### Finding a crystal with a chosen longitudinal speed of sound among crystals that contain indium

To find which of 12 crystals that contain indium has a longitudinal speed of sound of 4.38 km/s within 0.08 km/s, candidates are calculated one at a time with PET-OMAD-S in UPET 0.3.1. The following values of volume per atom come from earlier calculations on the candidates.

\begin{tabular}{lr}
\hline
candidate & volume per atom (Å³) \\
\hline
AlGa2In2Sb5 (R3m) & 31.04 \\
Na8Mg3InPb4 (P-6m2) & 28.82 \\
AlGa4In3As8 (Pm) & 24.72 \\
TaInSe2S2 (P2\_1/c) & 21.14 \\
GaIn5As6 (P31m) & 27.27 \\
AlGa2InSb4 (P-42m) & 30.12 \\
AlGaInSb3 (Imm2) & 30.65 \\
AlGa2In2Sb5 (C222\_1) & 30.99 \\
VInO4 (Cmcm) & 13.62 \\
Al2InSbP2 (P3m1) & 24.37 \\
Sc4In3N7 (R3m) & 11.74 \\
NaInS2 (I-42d) & 26.31 \\
\hline
\end{tabular}

For crystals that contain indium, earlier results suggest that the longitudinal speed of sound is mostly lower where the volume per atom is larger. The choice of candidates follows this trend.

First, GaIn5As6 is calculated. Its longitudinal speed of sound is 3.99 km/s. That is too low, so a crystal with a smaller volume per atom comes next: AlGa4In3As8, whose volume per atom is 24.72 Å³. It gives 4.38 km/s. That matches the target of 4.38 km/s, and the search stops with this crystal.